## Screening of films that contain zinc for a chosen value of the ionisation energy

This search targets an ionisation energy of 4.223 eV (within 0.100 eV) among 12 films that contain zinc. I calculate candidates one by one with AM05 in SIESTA 5.4.2. Earlier calculations give the band gap for each candidate, as summarised below.

| candidate | crystal structure | film | band gap (eV) |
|---|---|---|---|
| BaZn2As2(101) | I4/mmm | 7.8 Å | 0.72 |
| ZnCd2SeS2(11-20) | P3m1 | 6.2 Å | 2.05 |
| Zn3SbP5(001) | – | 14 Å, Sb at the surface | 1.29 |
| Ta2ZnO6(001) | P4_2/mnm | 9.2 Å | 2.86 |
| Zn3AsP5(001) | – | 14 Å, As at the surface | 1.46 |
| ZnHgS2(11-20) | R3m | 7.9 Å | 1.74 |
| MgZnSe2(10-10) | P6_3mc | 3.6 Å | 2.70 |
| ZnCl2(110) | I-42d | 8.3 Å | 3.87 |
| Zn3Cd2S5(11-20) | R3m | 5.9 Å | 2.53 |
| Zn5TeSe2S2(100) | I-4m2 | 4.0 Å | 2.28 |
| ZnTe(11-20) | wurtzite | 10.7 Å | 2.15 |
| ZnO(10-10) | – | 8 Å, O at the surface | 1.23 |

I guide the selection by a trend seen in earlier results for films that contain zinc: a larger band gap mostly comes with a higher ionisation energy.

ZnCl2(110) is calculated first and gives 7.528 eV.

The value lies above the target, so I select ZnO(10-10), with a smaller band gap of 1.23 eV. I find 5.896 eV.

With the result above the target, I move to BaZn2As2(101), whose band gap of 0.72 eV is smaller. The calculation gives 4.291 eV.

This crystal matches the target of 4.223 eV within the tolerance, so it is the one I was looking for. The search took three runs.